**Finding the biaxial strain in its plane that gives WMoTe4 (single layer) a wanted film height**

We want the film height of WMoTe4 (single layer) to come to 4.199 Å, within 0.005 Å, by changing the biaxial strain in its plane. Calculations with PBE in CP2K show when it does. The choice is limited to -1, 0, +1 and +2 %, the only settings at which runs can be made.

A first run at 0 % gives 4.189 Å.

We are too low, and a single run says nothing about the direction. So we also run at -1 %, which gives 4.216 Å.

Neither -1 % nor 0 % lands within the tolerance, although their results lie on either side of 4.199 Å. Of the two, 0 % comes closest, with 4.189 Å. Linear interpolation suggests the target would be met at about -0.4 %.